### Determination of the strain along [0001] under uniaxial stress that gives Al2GaInO6 (R3) the required minimum direct gap

The question addressed here is which strain along [0001] under uniaxial stress gives Al2GaInO6 (R3) a minimum direct gap of 4.171 eV, with a tolerance of 0.003 eV. The answer is obtained from r2SCAN calculations in VASP. Runs can be carried out at -2, -1, 0, +1 and +2 % only.

At 0 %, the starting point, the calculation returns 4.157 eV. Being below the target, this result calls for a second run to show the direction of change. At +2 %, the value is 4.077 eV. The direction of the last step was wrong. A run at -2 %, on the opposite side, yields 4.179 eV. The target is enclosed by the runs at -2 % and 0 %. A calculation at -1 %, which lies between them, gives 4.171 eV. The deviation from 4.171 eV is within the tolerance. The search is therefore complete after four runs.